**In2Au (antifluorite): determination of the biaxial strain in the (001) plane required for a specified Drude plasma energy**

At what biaxial strain in the (001) plane does In2Au (antifluorite) have a Drude plasma energy of 7.403 eV, within 0.003 eV? This is determined by calculation, using PBEsol in the unnamed code. For this study, calculations are possible at -3, -2, -1 and 0 % and at no other setting.

Starting at -3 %, the value obtained is 7.519 eV. Because the first setting was at the edge of the range and its value was too high, the remaining settings all lie in one direction. -1 % follows and returns 7.403 eV. That lies within tolerance, and no further runs are needed.